**Finding a crystal with a given formation energy among crystals that contain tantalum**

Among 11 crystals that contain tantalum, the one with a formation energy of -1.904 eV/atom is to be found, to within 0.070 eV/atom. The candidates are calculated one at a time in GPAW 26.7.0 with PBEsol. The table below gives the mean nearest-neighbour distance for each candidate, as obtained in earlier calculations.

| candidate | structure | mean nearest-neighbour distance (Å) |
|---|---|---|
| TaNbAl4Ni2 | Cm | 2.6482 |
| Ta2Ru9W | P4/mmm | 2.6974 |
| TaW2Mo3 | Pm | 2.7053 |
| TaSbO5 | I4mm | 1.8943 |
| TaMo3N4 | P2/m | 2.1680 |
| Ba2ScTaO6 | Pmm2 | 2.1582 |
| Zr2Ta2VN5 | P-6m2 | 2.1930 |
| TaSiGe2 | P3m1 | 2.4482 |
| TaCu3Te2Se2 | Cmm2 | 2.4718 |
| ZrTa3C4 | Pmmm | 2.2284 |
| TiTaSi2 | R-3m | 2.5257 |

Among crystals that contain tantalum, a larger mean nearest-neighbour distance has mostly been found together with a higher formation energy in earlier results. The search is guided by this rule.

First, TaNbAl4Ni2 is calculated, and a value of -0.242 eV/atom is found. A smaller mean nearest-neighbour distance should bring the value down, so Zr2Ta2VN5 is chosen, with 2.1930 Å. Its result is -1.345 eV/atom. By a linear estimate through the last two points, a mean nearest-neighbour distance of about 1.9623 Å would be needed. Of the candidates not yet calculated, TaSbO5 comes nearest, at 1.8943 Å, and its result is -1.906 eV/atom. The crystal that was sought has thus been found.